This memo reports a search among 14 crystals of four elements for one with a transverse speed of sound of 3.752 km/s, to within 0.100 km/s. Candidates are calculated one after another with MACE-MPA-0 using MACE. The table below lists the mean nearest-neighbour distance of each candidate, taken from earlier calculations.

```
candidate            mean nearest-neighbour distance (Å)
ScGa2InO6 (P-3m1)                                  2.003
KLaZrO4 (P4/nmm)                                   2.194
Mg4CdHgAs4 (Pm)                                    2.729
Ta3NbV2N3 (P1)                                     2.073
ZrTi2NbSi8 (Pmm2)                                  2.529
Y4Pt4GeSn3 (P-43m)                                 2.850
Sr2YInSe5 (Cmc2_1)                                 2.802
La2Al4Ag3Au3 (Amm2)                                2.787
ZrNbCrN3 (P3m1)                                    2.156
Ti3Ta3Al2C4 (P3m1)                                 2.265
Y2FeCo3B4 (C222)                                   2.177
Zr3Ti3WN7 (Cm)                                     2.144
HfTi2NbO8 (Cmm2)                                   1.956
ZrNbSiN (R3m)                                      2.345
```

Among crystals of four elements, a larger mean nearest-neighbour distance has mostly gone with a lower transverse speed of sound in earlier results, and the search uses this as a guide.

Run 1: ScGa2InO6, with 3.642 km/s.

Too low. Moving to a smaller mean nearest-neighbour distance, the next candidate is HfTi2NbO8 (1.956 Å), which gives 3.694 km/s.

Since this crystal fits, the search stops after two runs.